The aim was to find the pressure at which the lattice parameter c of Ca2ScNbO6 (P4/mmm) reached 7.94 Å, within 0.01 Å. Each run was a PBEsol calculation in GPAW. Only 0, 1.5, 3 and 4.5 GPa were available as settings for the runs.

The starting point was 0 GPa, where the value came out as 8.02 Å.

The value so far was too high. Since pressure usually shortens the lattice parameters, the next run used 1.5 GPa, which gave 7.99 Å.

From the last two runs, a linear estimate placed the target near 4.0 GPa. The closest setting that could be used was 4.5 GPa, where the value was 7.94 Å.

This met the target within the tolerance. In all, three runs were made.